Which biaxial strain in the (10-10) plane brings the mean nearest-neighbour distance of Al2SbP (R3m) to a set value?

You vary the biaxial strain in the (10-10) plane for Al2SbP (R3m) until its mean nearest-neighbour distance comes to 2.4466 Å within 0.0009 Å. The calculations run in UPET with PET-OMAD-S. Only the settings -1.5, -1, -0.5 and 0 % are available for runs.

Run one uses −1 % and returns 2.4343 Å.

So far the result is too low. We know that stretching a crystal usually moves its atoms apart. This tells us which side to search, and the next run uses 0 %, which gives 2.4465 Å.

With this result the search is complete.